The question is at which thickness of a film with (110) faces the density of states near the Fermi level of Cs2WCl6 (Fm-3m) reaches 1.54 states/eV per atom, within 0.01 states/eV per atom. I answered it with r2SCAN calculations in GPAW. I can only run the calculations at 3.6, 7.2, 10.7 and 14.3 Å, so the answer has to come from one of those settings.

I started at 3.6 Å and got 1.71 states/eV per atom. With the first run placed at one end of the range of settings and its result too high, all remaining candidates lie on a single side. Among them, 7.2 Å comes next, and it gives 1.60 states/eV per atom. That step went the right way but not far enough, so I went further, to 10.7 Å. It gives 1.57 states/eV per atom. Right direction, not far enough. Going on to 14.3 Å gives 1.54 states/eV per atom. That falls inside the tolerance, and the search took four runs in total.

For reference, this is the full list of runs, in the order they were done.

```json
[
  {"thickness (Å)": 3.6, "DOS within 0.2 eV of the Fermi level (states/eV per atom)": 1.71},
  {"thickness (Å)": 7.2, "DOS within 0.2 eV of the Fermi level (states/eV per atom)": 1.60},
  {"thickness (Å)": 10.7, "DOS within 0.2 eV of the Fermi level (states/eV per atom)": 1.57},
  {"thickness (Å)": 14.3, "DOS within 0.2 eV of the Fermi level (states/eV per atom)": 1.54}
]
```